Search among crystals that contain nickel for a target maximum zone-centre phonon frequency without LO shift

The question was which of 12 crystals that contain nickel has a maximum zone-centre phonon frequency without LO shift of 276 cm⁻¹, within 20 cm⁻¹. We calculated the maximum zone-centre phonon frequency without LO shift for one candidate at a time with PBE in VASP.

The mean atomic mass was already known for every candidate and is listed below.

```
candidate  structure  mean atomic mass (u)
Ni3Sn          Fm-3m                 73.70
NiF2          rutile                 32.23
LiNiClO6        P312                 21.90
NiPdGe          Amm2                 79.25
LiNiBrO6        P312                 26.84
Fe2NiRu       P4/mmm                 67.86
InNi2Sb         Pmma                 88.49
Al3NiCu         P3m1                 40.64
NiSb       NiAs type                 90.23
FeNi2Si      Heusler                 50.33
LiZr2InNi       Cmmm                 72.58
Zn2CdNi       P4/mmm                 75.47
```

For crystals that contain nickel, earlier results indicated that the maximum zone-centre phonon frequency without LO shift is mostly lower where the mean atomic mass is higher. The choice was guided by this. First calculated was LiNiBrO6, with a maximum zone-centre phonon frequency without LO shift of 643 cm⁻¹. This was too high, so a crystal with a higher mean atomic mass came next: NiPdGe, whose mean atomic mass is 79.25 u. It gave 269 cm⁻¹. So this was the crystal in question, found after two runs.